# Tuning the volume per atom of Si3Ge2SnC2 (Cm) through the biaxial strain in the (001) plane

Calculations with PBE in GPAW are used to find the biaxial strain in the (001) plane at which Si3Ge2SnC2 (Cm) has a volume per atom of 16.85 Å³, to within 0.02 Å³. The choice is limited to -1, -0.5, 0, +0.5 and +1 %, because runs were possible only at these settings.

A first run at +1 % results in 17.07 Å³. Up to this point the value was too high. It is known that stretching a crystal usually gives it more volume, so the search moved to 0 % and obtained 16.86 Å³. This meets the target within the tolerance, which ended the search.